From a set of 13 crystals of three elements, a crystal with a minimum direct gap of 2.392 eV, allowing a deviation of 0.100 eV, is to be found. Each candidate is calculated individually in SIESTA 5.4.2 at the WC level. The geometries are those obtained from an earlier relaxation with PBEsol.

For all candidates, the mean atomic mass is available in advance, as listed below.

| candidate | structure | mean atomic mass (u) |
|---|---|---|
| HfGeO4 | P2/c | 52.52 |
| YNbO4 | P2/c | 40.97 |
| BaTiO3 | Amm2 | 46.64 |
| GaAlN2 | P3m1 | 31.18 |
| GePb3O5 | I4/mcm | 86.02 |
| ZrGe2N4 | R3m | 41.79 |
| YAlSe3 | Imma | 70.56 |
| HfSiC2 | P3m1 | 57.65 |
| Ca2Nb2O7 | Fd-3m | 34.36 |
| AlCuO2 | R-3m | 30.63 |
| ZrTiO4 | P-4m2 | 33.85 |
| K2TeCl6 | Fm-3m | 46.50 |
| K2GeAs2 | Ibam | 60.13 |

The choice of candidates is guided by earlier results for crystals of three elements, in which a higher mean atomic mass mostly goes with a smaller minimum direct gap.

A first calculation is made for HfSiC2, yielding 1.033 eV. A lower mean atomic mass is sought in the next candidate because the last result lies below the target. This leads to Ca2Nb2O7, with 34.36 u, which gives 1.596 eV. This result is below the target, so a crystal with a lower mean atomic mass is taken next: AlCuO2, whose mean atomic mass is 30.63 u. It gives 2.756 eV. A linear estimate from the last two results places the target near a mean atomic mass of 31.80 u. The closest remaining candidate is GaAlN2, at 31.18 u, which yields 2.798 eV. The calculation of GaAlN2 does not follow the rule of thumb, as the result moved away from the target. Other factors besides the mean atomic mass are thus involved, and the search continues. A higher mean atomic mass is sought in the next candidate because the last result lies above the target. This leads to ZrTiO4, with 33.85 u, which gives 2.430 eV. This crystal is therefore accepted as the one looked for, and the search is concluded.